Screening crystals of space group P-43m for a chosen density

Let's find a crystal among 13 crystals of space group P-43m whose density is 5.387 g/cm³, within 0.200 g/cm³. We run UPET with PET-OMat-S on one candidate at a time. The table below gives the mean atomic mass of each candidate, which we know in advance.

| candidate | mean atomic mass (u) |
|---|---|
| Na3AgI4 | 86 |
| CaHF | 20 |
| Zn3Hg3P4 | 92 |
| AlIn3Sb4 | 107 |
| Hg4TeS3 | 128 |
| Cu3AsSe4 | 73 |
| Ti4CoIr3Sb4 | 110 |
| Ga4PN3 | 44 |
| Si4Ge3C | 43 |
| Na3YZnSe4 | 60 |
| Si3C5 | 18 |
| Na3Li4AgSe4 | 43 |
| Mg4MoN4 | 28 |

Among crystals of space group P-43m, earlier results show that a higher mean atomic mass mostly comes with a higher density. This guides which candidate we try next.

We start with Si3C5, and its density comes out as 3.229 g/cm³.

With the value below the target, Na3YZnSe4 is tried next for its higher mean atomic mass of 60 u. The result is 3.487 g/cm³.

This is below the target. The next crystal is Zn3Hg3P4, whose mean atomic mass of 92 u is higher. It gives 6.974 g/cm³.

From the last two results, a straight line says we need a mean atomic mass of roughly 77 u. Among the remaining crystals, Cu3AsSe4 is nearest with 73 u. Its result is 5.458 g/cm³.

This is the one, so we stop the search here.